# Finding the biaxial strain in the (001) plane that gives HfTi2O5 (Cm) a target volume per atom

The question here is at which biaxial strain in the (001) plane the volume per atom of HfTi2O5 (Cm) reaches 11.890 Å³, within 0.030 Å³, and we answer it with PBEsol calculations in the unnamed plane-wave code. The settings open to us are -2.4, -1.2, 0, +1.2 and +2.4 %, and no runs are possible in between.

Starting from 0 %, the result is 11.567 Å³. Our current value is too low. Physics points the way here: stretching a crystal usually gives it more volume. Following that, we moved to +2.4 % and obtained 11.899 Å³. That is close enough to the target of 11.890 Å³, and no further runs are needed. By interpolation between the runs, exactly 11.890 Å³ corresponds to about +2.33 %.